For Ni3Cu3Sn2 (Pm), the mean nearest-neighbour distance should reach 2.5491 Å, give or take 0.0020 Å. The setting varied is the pressure, and each run uses revPBE in SIESTA 5.4.2. Runs are available only at the following settings: 0, 3, 6 and 9 GPa.

The first run, at 0 GPa, gives 2.5887 Å. So far the result is too high. It is known that pressure usually brings the atoms closer together, which points the search toward 6 GPa. That run gives 2.5601 Å. From a straight line through the two latest results, the target should be reached at roughly 8.3 GPa. At 9 GPa, the nearest setting available, the result is 2.5493 Å. That is within the tolerance, so the search ends here.